The target is a Debye temperature of 456.3 K for SiGe (zinc blende), with a tolerance of 0.4 K. The setting varied is pressure. Each run is a PBEsol calculation in Quantum ESPRESSO 7.5. Only 0, 1.5, 3, 4.5 and 6 GPa can be used as settings.

The first calculation is done at 0 GPa. It gives 453.5 K.

The first run sat at the edge of the available settings. It came out too low. Settings on only one side are left to try. The run with 1.5 GPa gives 456.4 K.

The result meets the target within the tolerance. No further runs are needed.